The question was which of 9 aluminium vacancies in crystals that contain ruthenium had a defect formation energy of 3.65 eV, within 0.08 eV. The defect formation energy was calculated for one candidate at a time with MACE-MPA-0 in MACE. Before the search, the maximum shift of a host atom of every candidate was available from earlier work, and these values were tabulated as follows.

| candidate | crystal structure | defect | max. shift of a host atom (Å) |
|---|---|---|---|
| Al2RuB6 | R-3m | Al vacancy, cell of 35 atoms | 0.417 |
| AlCoNiRu | F-43m | Al vacancy, cell of 31 atoms | 0.223 |
| Al6CoNiRu4 | Cmmm | Al vacancy (8-fold site), cell of 35 atoms | 0.107 |
| Al4CuRu | P4/mmm | Al vacancy, cell of 23 atoms | 0.292 |
| Al6CoNi2Ru3 | P-3m1 | Al vacancy (next to 6 Al, 3 Co, 1 Ni and 4 Ru), cell of 35 atoms | 0.111 |
| NbAlRu2 | P4/mmm | Al vacancy, cell of 31 atoms | 0.095 |
| Al3CoRu2 | Cmmm | Al vacancy (14-fold site), cell of 23 atoms | 0.111 |
| Al2NiRu | P4/mmm | Al vacancy, cell of 31 atoms | 0.046 |
| Al4NiRhRu2 | Pmm2 | Al vacancy (next to 6 Al, 2 Rh and 6 Ru), cell of 31 atoms | 0.065 |

In selecting candidates, I relied on the trend found earlier for aluminium vacancies in crystals that contain ruthenium: those with a larger maximum shift of a host atom mostly showed a lower defect formation energy.

The search began with the Al vacancy in Al6CoNi2Ru3, which gave 3.37 eV. This was too low, so a crystal with a smaller maximum shift of a host atom was tried next: the Al vacancy in Al4NiRhRu2, with a maximum shift of a host atom of 0.065 Å. It gave 3.66 eV. This was the crystal that had been sought, and the search ended there.